## Finding the number of layers that gives SnSe2 (CdI2 type) a chosen band gap

For SnSe2 (CdI2 type), the band gap should reach 1.37 eV, give or take 0.01 eV. The setting varied is the number of layers, and each run uses HSEsol in VASP. Each crystal structure had first been relaxed with PBE+D3(BJ), and these calculations build on that. Runs are available only at the following settings: 1, 2, 3 and 5 layers.

At 3 layers, the starting point, the result is 1.22 eV. That is too low. One run does not show which way to go, so a second run follows at 2 layers. It gives 1.24 eV.

The direction was right, but the step was too small. At 1 layer, further along, the result is 1.37 eV. This result is close enough to the target of 1.37 eV, and the search stops after three runs.